Calculations with VASP 6.6.1, using optB86b-vdW, are performed candidate by candidate in order to find which of 14 crystals that contain oxygen has a maximum zone-centre phonon frequency without LO shift of 610 cm⁻¹, within 30 cm⁻¹.

The table below lists the mean nearest-neighbour distance of each candidate, taken from calculations carried out previously.

| candidate | structure | mean nearest-neighbour distance (Å) |
|---|---|---|
| LaAlO3 | cubic perovskite | 2.0521 |
| SrCaO4 | I422 | 1.8563 |
| Ca3SnO | Pm-3m | 2.5955 |
| PbO | P4/nmm | 2.3390 |
| TiO2 | rutile | 1.9562 |
| TiO2 | I4_1/amd | 1.9398 |
| ZrHfO4 | P-4m2 | 2.0736 |
| AgWO3 | cubic perovskite | 2.1200 |
| SnO | P4/nmm | 2.2427 |
| HfSiO4 | F-43m | 1.6806 |
| CO2 | Cmce | 1.1751 |
| HfO2 | rutile | 2.0838 |
| Ca2SiO4 | I4/mmm | 1.9457 |
| ZrSiO4 | F-43m | 1.6855 |

The choice is guided by earlier results for crystals that contain oxygen, in which the maximum zone-centre phonon frequency without LO shift is mostly lower where the mean nearest-neighbour distance is larger.

Starting with SrCaO4, one obtains a maximum zone-centre phonon frequency without LO shift of 844 cm⁻¹.

The value lies above the target, and ZrHfO4, whose mean nearest-neighbour distance of 2.0736 Å is larger, is tried next. The result is 654 cm⁻¹.

A straight line through the last two results puts the target at a mean nearest-neighbour distance of about 2.1239 Å. Of the remaining candidates, AgWO3 comes nearest (2.1200 Å), and it gives 637 cm⁻¹.

This is the crystal that was looked for, and no further candidates need be examined.